# Biaxial strain in the (100) plane required for a given minimum direct gap of Sr2SnO4 (I4/mmm)

For Sr2SnO4 (I4/mmm), the biaxial strain in the (100) plane is varied until the minimum direct gap equals 3.218 eV within 0.040 eV. Each run uses PBE in FLEUR. Before these calculations, all structures had been relaxed with PBEsol. The settings at which a run can be performed are -2.4, -1.2, 0, +1.2 and +2.4 %, and no intermediate values are available.

The first run, at 0 %, gives 3.288 eV. This is above the target. One run does not show which direction lowers the value, so a second run is made at +2.4 %. It gives 2.934 eV. Between 0 % and +2.4 % the value crosses the target. At +1.2 % the result is 3.110 eV. No available setting meets the target. The neighbouring settings 0 % and +1.2 % give results on either side of 3.218 eV, both outside the tolerance. Closest is 0 %, with 3.288 eV. Linear interpolation between the two places the target at about +0.5 %.